The share of Hf replaced by V required for a given transverse speed of sound of HfB2 (P6/mmm)

The question considered here is at which share of Hf replaced by V the transverse speed of sound of HfB2 (P6/mmm) reaches 6.0 km/s, to within 0.3 km/s. It is answered by calculations with PET-OMAD-S in UPET. It should be understood that results can be obtained solely at 0, 33.3, 66.7 and 100 %.

At 0 %, the starting point, the result is 4.3 km/s. The search began at a setting at the edge of the range, where the value proved too low. This leaves settings on a single side, of which 33.3 % comes next. Its result is 4.7 km/s. Since the last result approached the target without reaching it, the setting is moved further on, to 100 %, yielding 6.7 km/s. Drawing a straight line through the two most recent results, one expects the target at roughly 77 %. At 66.7 %, the nearest setting to this, the value is 5.4 km/s. Between the adjacent settings 66.7 % and 100 % the result passes the target of 6.0 km/s, yet neither falls within the tolerance. Interpolating linearly gives about 82 % as the point where the target would be reached. Of the two, 66.7 % comes closest, at 5.4 km/s.